At which share of Be replaced by Mg does the density of Be5CdTe6 (P31m) come to 4.603 g/cm³, within 0.060 g/cm³? This is determined from PBEsol calculations carried out in the unnamed code. Within the present scheme, calculations are possible exclusively at 0, 20, 60, 80 and 100 %.

Starting at 100 %, the calculation returns 4.127 g/cm³. The search began at an extreme of the available settings. The value obtained there was too low, which leaves only settings on one side. Of these, 60 % is taken next and gives 4.582 g/cm³. Since this is within the tolerance, the search terminates here, having required two runs.